The in-plane stress of Al3CuIrMo3 (P3m1) was to be brought to 6.04 GPa, within 0.70 GPa, by choosing the biaxial strain in the (0001) plane. Each run used PBEsol in VASP. Runs were possible only at -2, -1, +1 and +2 %.

A first calculation at -1 % returned -3.56 GPa. It is known that more stretching needs more tensile stress. Because the current value was too low, +2 % was chosen next. It gave 6.30 GPa. That met the target of 6.04 GPa within the tolerance, which closed the search.